Among crystals that contain nitrogen, a crystal with the wanted effective electron mass

We search 14 crystals that contain nitrogen for an effective electron mass of 0.30 mₑ, within 0.03 mₑ, and calculate the effective electron mass for one candidate at a time with rVV10 in Quantum ESPRESSO. From earlier calculations, I already know the band gap of every candidate:

| candidate | band gap (eV) |
|---|---|
| BN (Fmm2) | 3.412 |
| HgH4C3NCl2 (P-1) | 2.521 |
| B6PN5 (R32) | 1.822 |
| B6AsN5 (R32) | 1.516 |
| HgH4C3I2N (P-1) | 1.906 |
| AlGa4InN6 (Cmm2) | 0.647 |
| ZrIN (Pmmn) | 1.285 |
| Al2B2P3N (P-6m2) | 0.921 |
| InB2PN2 (Cm) | 0.465 |
| AlB2PN2 (Cm) | 1.462 |
| Ag2C2SN2O (Pm) | 1.887 |
| BN (R3m) | 4.088 |
| BN (P6_3/mmc) | 3.552 |
| HgH4C3Br2N (P-1) | 2.241 |

The choice follows a trend from earlier results. In crystals that contain nitrogen, the effective electron mass is mostly larger when the band gap is larger.

The first candidate is AlB2PN2, and its effective electron mass is 0.48 mₑ.

Since the last value is too high, the next candidate is Al2B2P3N, with a smaller band gap of 0.921 eV. We obtain 0.28 mₑ.

The result falls within the tolerance, so this is the crystal the search is after.